Using r2SCAN in the unnamed code, we calculate the band gap of 16 crystals that contain magnesium one at a time until one reaches 3.1 eV, within 0.2 eV.

Previous calculations supply the volume per atom for all candidates, which the table shows.

```
candidate	structure	volume per atom (Å³)
MgO2	Pa-3	9.4
KLaMgWO6	F-43m	12.3
Mg2SO	P4/mmm	13.8
MgBe2Te3	P3m1	26.1
MgO2	R-3m	10.0
MgO	CsCl type	9.0
NaMgF3	cubic perovskite	11.8
Mg3H4O5	P-3m1	8.3
MgH2	I4_1/amd	11.2
Mg2C	antifluorite	13.3
BaMg3S4	Pm-3m	22.8
MgZn7O8	Cm	11.8
MgIn2N2	R-3m	14.6
MgO	wurtzite	11.8
RbMgSbO3	Cm	22.2
Mg2Si	antifluorite	21.2
```

Earlier results on crystals that contain magnesium point to a trend: where the volume per atom is larger, the band gap is mostly smaller. This trend guides the choice.

First we calculate Mg2C, which gives a band gap of 1.1 eV.

Since the value lies below the target, we move to a smaller volume per atom and take Mg3H4O5, at 8.3 Å³. It yields 4.6 eV.

We fit a straight line to the last two results and read off a volume per atom of about 10.4 Å³. Next is MgO2 (R-3m), whose volume per atom of 10.0 Å³ is closest. It gives 3.2 eV.

With 3.2 eV, MgO2 (R-3m) lies within the tolerance, and we stop.